### Adjusting pressure to reach a set lattice parameter a in Al4InSb5 (R3m)

The question was which pressure gave Al4InSb5 (R3m) a lattice parameter a of 4.38 Å, within 0.01 Å. It was answered with calculations using r2SCAN+rVV10 in VASP. Only the settings 0, 1, 2 and 3 GPa were available for the runs.

The first run, at 0 GPa, gave 4.41 Å. The run left the value too high. As pressure usually shortens the lattice parameters, the setting was moved to 2 GPa, and the result was 4.36 Å. The last two runs, joined by a straight line, pointed to about 1.2 GPa. At 1 GPa, the closest available setting, the result was 4.39 Å. The result lay close enough to the target of 4.38 Å, so the search stopped here.

The table below lists every run described above, in the order in which it was carried out.

| pressure (GPa) | a (Å) |
|---|---|
| 0 | 4.41 |
| 2 | 4.36 |
| 1 | 4.39 |